The target was an entropy at 298 K of 29.9 J/(K·mol of atoms), within 0.7 J/(K·mol of atoms), among 10 crystals of space group P-4m2. Calculations used PBEsol in VASP, one candidate at a time. For reference, the candidates' mean nearest-neighbour distances from earlier calculations were as follows.

```
candidate  mean nearest-neighbour distance (Å)
Cd3HgTe4                                  2.81
Al2SbP                                    2.47
In2SbP                                    2.64
Zn2TeS                                    2.43
AlIn3Sb4                                  2.77
Zn4Se3S                                   2.40
ScInN2                                    2.11
MgZnS2                                    2.36
Ga2SbP                                    2.46
AlGa3P4                                   2.36
```

Earlier results for crystals of space group P-4m2 showed that those with a larger mean nearest-neighbour distance mostly had a higher entropy at 298 K. This trend guided the choice of candidates. The first calculation, for AlIn3Sb4, returned 41.6 J/(K·mol of atoms). Too high. A smaller mean nearest-neighbour distance was sought, and Al2SbP, at 2.47 Å, gave 27.5 J/(K·mol of atoms). Below target, so the search moved to a larger mean nearest-neighbour distance: In2SbP (2.64 Å) gave 38.7 J/(K·mol of atoms). After three runs, no crystal was found. The results and the search rule placed the mean nearest-neighbour distance of the wanted crystal between 2.47 Å and 2.64 Å, and none of the remaining candidates lay in that interval. The nearest value came from Al2SbP, with 27.5 J/(K·mol of atoms).